Sought among 12 crystals that contain magnesium: a band gap of 2.64 eV, within 0.10 eV. Candidates are calculated one at a time with mBJ in VASP 6.6.1. Structures were relaxed beforehand with PBEsol. Known mean atomic mass of each candidate:

<table>
<tr><th>candidate</th><th>structure</th><th>mean atomic mass (u)</th></tr>
<tr><td>MgHf2O5</td><td>Cmcm</td><td>57.66</td></tr>
<tr><td>MgCdSn2As4</td><td>I-4</td><td>84.23</td></tr>
<tr><td>Mg2SiSnN4</td><td>I-4</td><td>31.43</td></tr>
<tr><td>Mg3Zn2HgO6</td><td>C2</td><td>41.69</td></tr>
<tr><td>Mg2ZnCdO4</td><td>C2/m</td><td>36.30</td></tr>
<tr><td>Mg2SiSnN4</td><td>Pc</td><td>31.43</td></tr>
<tr><td>Mg4TeSe2S</td><td>Pmm2</td><td>51.85</td></tr>
<tr><td>Mg2ZnCdO4</td><td>R-3m</td><td>36.30</td></tr>
<tr><td>Mg3PbSe4</td><td>P-43m</td><td>74.50</td></tr>
<tr><td>Mg2TiSiO6</td><td>R3</td><td>22.06</td></tr>
<tr><td>Mg2Zn4CdSnO8</td><td>P1</td><td>41.83</td></tr>
<tr><td>Mg3ZnHg2O6</td><td>C2</td><td>52.96</td></tr>
</table>

The search is guided by earlier results for crystals that contain magnesium: where the mean atomic mass is higher, the band gap is mostly smaller.

1. First candidate: Mg2Zn4CdSnO8, 1.76 eV.
2. Since the target is undershot, the next candidate is Mg2SiSnN4 (Pc), whose mean atomic mass is lower at 31.43 u, and it returns 3.17 eV.
3. The result is too high, which points to a higher mean atomic mass. The next candidate is therefore Mg2ZnCdO4 (C2/m), with a mean atomic mass of 36.30 u, and it gives 2.65 eV.

Match found after three runs: this crystal meets 2.64 eV within tolerance.